Target: a volume per atom of 12.2 Å³ for InAlN2 (P3m1), within 0.1 Å³, set by pressure. Runs use PET-MAD-S 1.6 in UPET 0.3.1. The choice of setting is restricted to 0, 5, 10, 15 and 20 GPa.

A first run at 0 GPa yields 12.9 Å³.

The value so far is too high. Since pressure lowers the volume per atom, the next setting is 5 GPa, which gives 12.5 Å³.

By a straight line through the last two results, the target lies at about 8.8 GPa. Run at the nearest setting, 10 GPa: 12.2 Å³.

The result is within the tolerance, so the search stops here, after three runs.

All runs described above, in order of execution:

```
pressure (GPa),volume per atom (Å³)
0,12.9
5,12.5
10,12.2
```